Our goal is a crystal with a mean nearest-neighbour distance of 2.231 Å, allowing 0.040 Å either way. There are 11 crystals that contain erbium to choose from, and each calculation, done with SevenNet-l3i5 in SevenNet 0.13.0, covers one of them. To guide the choice, we use the mean atomic mass, which is known for all candidates:

| candidate | structure | mean atomic mass (u) |
|---|---|---|
| ErYAg6 | R-3m | 112.9 |
| ErNbMo4 | F-43m | 107.3 |
| ErTl3 | Cu3Au type | 195.1 |
| ErSb | rock salt | 144.5 |
| ErTaO4 | I-4m2 | 68.7 |
| ErYCu2 | Heusler | 95.8 |
| ErH2 | fluorite | 56.4 |
| ErPt5 | P6/mmm | 190.4 |
| ErNbO4 | I-4m2 | 54.0 |
| ErZnPb | half-Heusler | 146.6 |
| ErRh3C | Pm-3m | 97.6 |

Among crystals that contain erbium, a higher mean atomic mass has mostly gone with a larger mean nearest-neighbour distance in earlier results, which tells us where to look. First up is ErYCu2, with a result of 2.993 Å. Since the result exceeds the target, the next candidate has a lower mean atomic mass. This is ErNbO4 (54.0 u), which gives 2.036 Å. Drawing a straight line through the last two points, we expect the target near a mean atomic mass of 62.5 u. The closest candidate left is ErH2, at 56.4 u. Its result is 2.221 Å. This crystal meets the target, and we have found it after three runs.